### A survey of crystals of four elements in pursuit of a target Debye temperature

Among 12 crystals of four elements, the search is for a crystal with a Debye temperature of 222 K, allowing 20 K. Each candidate's Debye temperature is computed in turn with PET-MAD-S 1.6 in UPET. Previous calculations have established the mean nearest-neighbour distance of all the candidates, which are summarised in the table below.

```
candidate,structure,mean nearest-neighbour distance (Å)
ZrHf2NbN4,Cmmm,2.26
AlGaBP3,Imm2,2.20
Lu4AsPSe3,P-6m2,2.76
MgIn4CuS8,F-43m,2.46
TaNb3As2N2,Cm,2.35
MgZnH3F,Cm,1.83
Mg10TeSe8S,Cm,2.56
NbPtIrRu,P4mm,2.70
Si4GeSnC2,Pm,1.97
HfTiCN,P4/mmm,2.22
K2Na2PBr,P4mm,2.99
Mg3Zn3Se5S,Cm,2.45
```

The choice of candidates is guided by a trend seen in earlier results for crystals of four elements, in which a larger mean nearest-neighbour distance is mostly accompanied by a lower Debye temperature.

The first candidate is Mg10TeSe8S, whose Debye temperature comes out as 260 K.

Since the value is too high, the next candidate should have a larger mean nearest-neighbour distance. NbPtIrRu, with 2.70 Å, gives 314 K.

With NbPtIrRu, the value moved in the wrong direction, a reminder that the mean nearest-neighbour distance is only a rough guide. The search proceeds. With the value above the target, K2Na2PBr is chosen for its larger mean nearest-neighbour distance of 2.99 Å. Its result is 214 K.

That matches the target of 222 K, so this crystal is the one being looked for.